### A computational search of crystals that contain sulfur for a specified band gap

The band gap is to be calculated, candidate by candidate, for 9 crystals that contain sulfur until one matches 0.284 eV within 0.060 eV. All runs use PBE+D3 in PySCF. Prior relaxation of the structures used PBE.

For all candidates, the mean atomic mass is available beforehand:

```
candidate,mean atomic mass (u)
Cd3HgSe3S (Pm),100.8
Cd4Te2SeS (Pm),102.0
SiS2 (I-42d),30.7
Cd3HgSeS3 (Pm),89.1
Ag2GeS3 (Cmc2_1),64.1
Zn4Te2SeS (Pm),78.5
Cd3HgSe2S2 (Pm),95.0
LaCuSO (P4/nmm),62.6
Hg4Te2SeS (Pm),146.1
```

The choice of the next candidate follows a trend seen in earlier results for crystals that contain sulfur: a higher mean atomic mass mostly accompanies a smaller band gap.

1. Starting with Zn4Te2SeS, we obtain a band gap of 0.369 eV.
2. Since the value lies above the target, we choose Cd3HgSeS3, a crystal with a higher mean atomic mass (89.1 u). It returns 0.451 eV.
3. Cd3HgSeS3 departs from the rule of thumb, as its result lies further from the target. Factors beyond mean atomic mass play a role. Since the value lies above the target, we choose Cd3HgSe2S2, a crystal with a higher mean atomic mass (95.0 u). It returns 0.325 eV.

No further candidates need to be examined, since this crystal meets the tolerance.